This part of the data set looks for a crystal among 11 films with (0001) faces whose ionisation energy is 2.893 eV, to within 0.200 eV. Candidates are calculated one after the other with PBE in VASP. The table below shows the mean nearest-neighbour distance of every candidate, as known from earlier calculations.

| candidate | crystal structure | film | mean nearest-neighbour distance (Å) |
|---|---|---|---|
| SrCd2As2(0001) | P-3m1 | 14.7 Å | 2.81 |
| Lu2O3(0001) | P-3m1 | 17.3 Å | 2.22 |
| In2Rh4S9(0001) | – | 8 Å, In at the surface | 2.35 |
| Na3Sb(0001) | P6_3/mmc | 14.3 Å | 3.12 |
| Rb3Bi(0001) | P6_3/mmc | 11.6 Å | 3.84 |
| Sc2O3(0001) | R-3c | 9.4 Å | 2.04 |
| GeO2(0001) | P3_221 | 9.6 Å | 1.76 |
| LiTaO3(0001) | R-3 | 19.3 Å | 1.96 |
| TiNiO3(0001) | R-3 | 4.6 Å | 1.83 |
| ZnSnO3(0001) | R-3 | 19.1 Å | 2.03 |
| Rh2S3(0001) | – | 8 Å, Rh at the surface | 2.28 |

In earlier results for films with (0001) faces, a lower ionisation energy mostly appears together with a larger mean nearest-neighbour distance, and the search used this relation to decide which candidates to calculate.

1. A first calculation, for Rh2S3(0001), returns 5.113 eV.
2. That result is too high, so the next candidate is a crystal with a larger mean nearest-neighbour distance: SrCd2As2(0001), whose mean nearest-neighbour distance is 2.81 Å. It gives 4.175 eV.
3. The result is too high. A crystal with a larger mean nearest-neighbour distance is chosen next, namely Na3Sb(0001), with 3.12 Å, and the calculation gives 2.836 eV.

With this the search ended, since this crystal meets the target of 2.893 eV, after three runs in total.